I am searching for the thickness of a film with (110) faces that brings the electron affinity of InN (zinc blende) to 4.49 eV, within 0.03 eV. Each run is an HSE06 calculation in VASP 6.6.1. Geometries: relaxed earlier with PBE, then kept fixed for these calculations. I can only run the calculations at 3.6, 5.4, 7.1 and 8.9 Å.

At 3.6 Å the result is 4.07 eV. My starting point was already at the end of the range, and the result there was too low. That leaves only one direction to go, so the next run was 7.1 Å, which gave 4.60 eV. The target lies between the results at 3.6 Å and 7.1 Å, so I tried 5.4 Å, which lies between them. It gives 4.47 eV. Good enough: the result is within tolerance, and I made three runs in total.

I list every run so far below, in the order in which it was made.

```
thickness (Å)  electron affinity (eV)
3.6                              4.07
7.1                              4.60
5.4                              4.47
```